Using VASP with PBE, we change the biaxial strain in the (100) plane for HfO2 (C2/m) until its band gap lies within 0.010 eV of 4.866 eV. No setting other than -1.6, -0.8, 0, +0.8 and +1.6 % can be run.

A first calculation at -0.8 % yields 4.939 eV. Too high. With a single point the direction is unknown, so we try 0 %, which gives 4.870 eV. The result is close enough to 4.866 eV, and the search ends here.